## Search over strain along [001] under uniaxial stress for a chosen mean nearest-neighbour distance in ZrTi3Si4Ge4 (C2)

At which strain along [001] under uniaxial stress does the mean nearest-neighbour distance of ZrTi3Si4Ge4 (C2) come to 2.573 Å, within 0.002 Å? Calculations with PET-MAD-S 1.6 in UPET 0.3.1 are used to answer this. Calculations are available only at the following settings: -1, -0.5, 0, +0.5 and +1 %.

At -0.5 %, the first run yields 2.566 Å. As the result to date is too low, and because stretching a crystal usually moves its atoms apart, the search moves to 0 %. This gives 2.574 Å. The result agrees with the target of 2.573 Å within the tolerance, so the search stops here.